For GaInO3 (R3c), the question is which biaxial strain in the (11-20) plane gives a minimum direct gap of 1.644 eV within 0.010 eV. Each run is an LDA calculation in FLEUR. All crystal structures are those relaxed with r2SCAN before the present runs. The answer is limited to the computed settings, which are -1.6, -0.8, 0, +0.8 and +1.6 %.

The first run, at 0 %, gives 1.731 eV. This is too high, and one run does not show which way to go, so a second run is made at +1.6 %. It gives 1.556 eV. A straight line through the last two runs reaches the target at about +0.80 %. The nearest available setting, +0.8 %, gives 1.645 eV. This satisfies the tolerance. No more settings are tried.